I searched 12 crystals of 5 elements for an effective hole mass of 0.55 mₑ, allowing 0.05 mₑ either way, calculating one candidate at a time with LDA in GPAW 26.7.0. From earlier calculations I already have the band gap of every candidate. They are listed here:

| candidate | structure | band gap (eV) |
|---|---|---|
| Al3Ga2SbAs2P2 | Cm | 0.8 |
| BaSrTaAlO6 | F-43m | 3.6 |
| MgSc2ZnAl2O8 | Imm2 | 4.0 |
| BaSrTiSnO6 | Pmmm | 2.9 |
| Zn8Cd2TeSe4S5 | Pm | 0.9 |
| YTaSiGeO8 | I-4m2 | 3.6 |
| SrCaZrTiO6 | P-42c | 2.8 |
| NaSrLiGeS4 | I-4 | 2.2 |
| Zn3SiGe2C3S3 | P31m | 1.4 |
| Zn5CdTeSe3S2 | Cm | 0.6 |
| HfSiGeSnO8 | P-1 | 2.3 |
| BaSrZrTiO6 | F-43m | 2.4 |

Earlier results show that, among crystals of 5 elements, a larger band gap mostly goes with a larger effective hole mass. This guided which candidate I tried next.

1. I started with YTaSiGeO8, whose effective hole mass came out as 2.44 mₑ.
2. To bring the value down, I turned to a crystal with a smaller band gap. That was Zn5CdTeSe3S2, at 0.6 eV, which gave 0.24 mₑ.
3. A linear estimate from the last two results points to a band gap of about 1.0 eV. Among those left, Zn8Cd2TeSe4S5 with 0.9 eV comes closest, and its result was 0.31 mₑ.
4. Following a straight line through the last two results leads to a band gap of about 1.9 eV. I ran NaSrLiGeS4, the nearest remaining candidate at 2.2 eV, and obtained 1.24 mₑ.
5. From a linear estimate through the last two results, the target lies near a band gap of 1.2 eV. The closest remaining candidate is Zn3SiGe2C3S3, at 1.4 eV. It gave 0.52 mₑ.

This crystal is the one I was looking for, so the search ends here.